The question is which of 13 films with (001) faces has an ionisation energy of 5.99 eV, within 0.06 eV. The ionisation energy is calculated with TPSS in VASP 6.6.1, one candidate at a time. Before these calculations, the geometries were relaxed with PBE.

The table below lists the band gap of every candidate, taken from earlier calculations.

```
candidate         crystal structure                    film  band gap (eV)
ScAlN2(001)                       –  9 Å, Al at the surface          0.558
SnS2(001)                     Fd-3m                  13.2 Å          0.953
KF(001)                   rock salt                  13.5 Å          5.360
ZrO2(001)                  I4_1/amd                  16.2 Å          3.229
Zr3Ti3S4O8(001)                   –   8 Å, S at the surface          1.538
ZrTiO4(001)                       –   8 Å, O at the surface          2.560
TiO2(001)                    rutile                   7.4 Å          1.611
LaNbO4(001)                  I4_1/a                  11.7 Å          3.974
Zr3Ti3Se4O8(001)                  –  8 Å, Se at the surface          1.078
ScInN2(001)                       –  9 Å, In at the surface          0.402
MgF2(001)                    rutile                  10.8 Å          6.344
TaAlO4(001)                    C2/m                  18.6 Å          3.845
MgTi2O5(001)                   Cmcm                  10.1 Å          2.316
```

For films with (001) faces, earlier results link a larger band gap with a higher ionisation energy in most cases, which indicates where to look next. Calculation starts with ZrTiO4(001), whose ionisation energy comes out at 6.18 eV. A value that is too high calls for a smaller band gap, so MgTi2O5(001), whose band gap is 2.316 eV, is calculated next, giving 6.12 eV. This is too high, so a crystal with a smaller band gap is next: Zr3Ti3S4O8(001), with 1.538 eV. It gives 6.89 eV. The result for Zr3Ti3S4O8(001) moved away from the target, against the rule of thumb, so the band gap is not all that matters. The search continues. Since the result exceeds the target, the next choice is ScAlN2(001), whose band gap of 0.558 eV is smaller. It yields 5.36 eV. A linear estimate from the last two results places the target near a band gap of 0.962 eV. The closest remaining candidate is SnS2(001) (0.953 eV), which yields 6.04 eV. This is the crystal that matches 5.99 eV, found after five runs.